Which of 10 crystals of four elements has a formation energy of -0.56 eV/atom, within 0.10 eV/atom? To find out, I calculated the formation energy of the candidates one at a time with MACE-MPA-0 in MACE 0.3.16. The table below lists the mean nearest-neighbour distance of each candidate, as known from earlier calculations.

| candidate | mean nearest-neighbour distance (Å) |
|---|---|
| YScAl2O6 (Fm-3m) | 1.99 |
| Au6SbAsO8 (P23) | 2.04 |
| GaIn2SbAs2 (I-4m2) | 2.64 |
| GaInAg2Se4 (Ama2) | 2.53 |
| ZrHgCO (P3m1) | 2.07 |
| SrTaNO2 (I4/mcm) | 2.17 |
| NbSn3Se2S6 (Cm) | 2.56 |
| La2ScInO6 (R3) | 2.18 |
| Al3GaIn2P6 (Cm) | 2.41 |
| ZrHf2TiN4 (P2/m) | 2.23 |

Among crystals of four elements, a larger mean nearest-neighbour distance has mostly gone together with a higher formation energy in earlier results, and this guided the search.

Starting with La2ScInO6, I obtained a formation energy of -3.16 eV/atom. Since this falls short of the target, I turned to a crystal with a larger mean nearest-neighbour distance, namely GaIn2SbAs2 (2.64 Å), and obtained -0.20 eV/atom. On a straight line through the two latest results, the target corresponds to a mean nearest-neighbour distance of about 2.58 Å. Among the remaining crystals, NbSn3Se2S6 is closest at 2.56 Å. It gave -0.50 eV/atom. That result identifies the crystal I was looking for, and no further candidates were examined.